For AlBN2 (P-6m2), the pressure giving a minimum direct gap of 1.91 eV within 0.04 eV is sought through PBE+D3(BJ) calculations in GPAW. Within this study, simulations are restricted to 0, 2, 4 and 8 GPa.

We start at 8 GPa and obtain 1.83 eV.

An initial calculation at the limit of the range gave a value below the target. Only settings in one direction are therefore left, and 4 GPa follows with 2.01 eV. Although the target of 1.91 eV falls between the results for 4 GPa and 8 GPa, neither neighbouring setting is within the tolerance. The nearest result, 1.83 eV, comes from 8 GPa. Interpolating linearly gives an estimate of about 6.2 GPa.